## Which of the films with (11-20) faces has the wanted ionisation energy

Among 13 films with (11-20) faces, we look for an ionisation energy of 8.592 eV, within 0.100 eV. Calculations with PBE0@PBE in GPAW 26.7.0 test the candidates one after another. The geometry was not relaxed here. That step used PBEsol beforehand. The band gap of every candidate is known from earlier calculations. Here they are.

```
candidate          crystal structure                    film  band gap (eV)
AlInS3(11-20)                    R3c                   6.3 Å           2.95
BeO(11-20)                  wurtzite                  10.8 Å           8.37
Mg2Zn2SeS3(11-20)               P3m1                   5.9 Å           4.48
Al2O3(11-20)                     R-3                   9.6 Å           6.23
ZnHgSeS(11-20)                   R3m                   8.1 Å           2.82
AlGa2N3(11-20)                  P3m1                   9.5 Å           3.85
LaYO3(11-20)                    P3m1                   3.8 Å           5.03
GaAlN2(11-20)                   P3m1                   7.9 Å           4.14
BeCdSeS(11-20)                   R3m                   7.7 Å           3.97
Al2B3SbN6(11-20)                   –  9 Å, Sb at the surface           4.97
LiTaO3(11-20)                    R3c                   7.7 Å           5.67
SnPbSeS(11-20)                   R3m                   4.2 Å           2.57
Li4PCl(11-20)                   R-3m                   8.4 Å           2.84
```

A rule from earlier results applies to films with (11-20) faces. Those with a larger band gap mostly have a higher ionisation energy. So the band gap guides the choice.

For AlGa2N3(11-20), the first candidate, the calculation gives 6.990 eV. Below target, so the search turns to a larger band gap. LiTaO3(11-20) has 5.67 eV and gives 8.599 eV. That is close enough to 8.592 eV. The search ends after two runs.